Among 10 sheets that contain iodine, one with an electron affinity of 3.66 eV (tolerance 0.04 eV) is sought. Candidates are calculated one by one using HSE06@PBE in GPAW. Prior to these calculations, all structures had been relaxed with PBE+D3(BJ). Table of band gaps for all candidates, taken from earlier calculations:

```
candidate                form  band gap (eV)
CdI2       parallel, I over I           3.20
SrPbI2Br2        single layer           3.57
YIO              single layer           4.68
BiSbSe2I2        single layer           2.13
BiI3                 2 layers           3.14
SnPbI4               2 layers           2.76
CdGeI4               2 layers           2.61
MgZnI4           single layer           2.94
MgPb3I8          single layer           3.34
BiIO                 3 layers           2.31
```

Among sheets that contain iodine, a larger band gap has mostly gone with a smaller electron affinity in earlier results, and the search uses this to choose the next candidate.

1. Starting with BiSbSe2I2, the calculated electron affinity is 4.28 eV.
2. Since the result is above target, SnPbI4 is chosen for its larger band gap of 2.76 eV. It gives 3.54 eV.
3. A straight line through the last two results puts the target at a band gap of about 2.66 eV. Of the remaining candidates, CdGeI4 (2.61 eV) is nearest. It gives 3.65 eV.

The value agrees with 3.66 eV within tolerance, which identifies this crystal as the one being searched for.